**Exercise: finding a target minimum direct gap among crystals of space group Immm that contain nitrogen**

In this exercise, the minimum direct gap of 10 crystals of space group Immm that contain nitrogen is calculated one candidate at a time, using PBE in FLEUR, until one comes within 0.09 eV of 1.42 eV.

The following table gives the known mean atomic mass for each candidate.

```
candidate  mean atomic mass (u)
Sc2GaN3                   33.61
YSc2In2N5                 47.85
Al2BN3                    17.80
Al2GaN3                   27.62
Lu2Al3N5                  50.09
Sc2BiN3                   56.82
Y2InN3                    55.78
Lu2In3N5                  76.44
Ga2InN3                   49.38
Lu2InN3                   84.46
```

Among crystals of space group Immm that contain nitrogen, a higher mean atomic mass has mostly gone with a smaller minimum direct gap in earlier results. This helps us decide which candidate to try.

The search begins with Al2GaN3, for which the result is 2.67 eV. Too high. A higher mean atomic mass should help, so Sc2BiN3 is next, with a mean atomic mass of 56.82 u. It gives 1.19 eV. A linear estimate from the last two results suggests a mean atomic mass of about 52.28 u. Among those left, Lu2Al3N5 is nearest, with 50.09 u. Its result is 1.38 eV. This is the crystal we were looking for, so the search stops here.